A target volume per atom among crystals that contain barium

Which of 13 crystals that contain barium has a volume per atom of 14.04 Å³, within 1.00 Å³? We calculate the volume per atom for one candidate at a time with PBEsol in VASP.

The following table gives the known mean atomic mass for each candidate.

```
candidate   structure  mean atomic mass (u)
BaSr2Ti3O9       Cmmm                  40.0
Ba6TiSiO10      I-42m                  58.9
Ba2ZrTe4       I4/mmm                 125.2
BaSrTiSnO6       P4mm                  48.8
BaMnO3         P6_3cm                  48.1
BaZn2AsP         P3m1                  74.8
BaSr2Hg3        P-3m1                 152.4
Ba2TeS         P4/mmm                 108.6
BaCaMo2O8         I-4                  41.4
RbBa2PCl2       P-6m2                  77.0
BaHCl        P6_3/mmc                  57.9
Ba4PtO6          R-3c                  76.4
BaNiWSnO6       F-43m                  59.5
```

Among crystals that contain barium, a higher mean atomic mass has mostly gone with a larger volume per atom in earlier results. The search uses this to choose candidates.

The search begins with RbBa2PCl2, which gives 34.73 Å³. Since the value is above the target, the next choice is BaSr2Ti3O9, whose mean atomic mass is lower at 40.0 u. The result is 12.10 Å³. The last two results, joined by a straight line, point to a mean atomic mass near 43.2 u. Running BaCaMo2O8, whose mean atomic mass of 41.4 u is the nearest among those left, gives 14.59 Å³. The search ends with this crystal, which meets the target after three runs.